For C (diamond), the share of C replaced by Ge is varied until the mean nearest-neighbour distance comes to 2.4374 Å, within 0.0500 Å. The calculations use PET-OMAD-S in UPET. No settings other than 0, 25, 50, 87.5 and 100 % can be run.

Starting at 87.5 % gives 2.2141 Å.

This is below the target. One run does not show which way to go, so a second run is made at 50 %. It gives 1.9764 Å.

The result moved further from the target, so the setting is changed the other way, to 100 %. It gives 2.4559 Å.

That meets the target of 2.4374 Å. Search complete.

For exactly 2.4374 Å, interpolation between the runs gives about 99.0 %.